For InCu2 (P6_3/mmc), the pressure is sought at which the lattice parameter c amounts to 5.228 Å, with a tolerance of 0.005 Å. Calculations with PBEsol in VASP 6.6.1 serve to find it. The settings open to calculation are restricted to 0, 2.5, 5 and 7.5 GPa.

At 0 GPa, the first run yields 5.260 Å. The value obtained so far is too high. Since pressure usually shortens the lattice parameters, the next run is made at 5 GPa, which gives 5.192 Å.

A linear estimate from the last two runs places the target at about 2.4 GPa. The run is therefore made at 2.5 GPa, the nearest available setting, and yields 5.225 Å. The target of 5.228 Å is reached at 2.5 GPa, where 5.225 Å is found, and the search is concluded after three runs.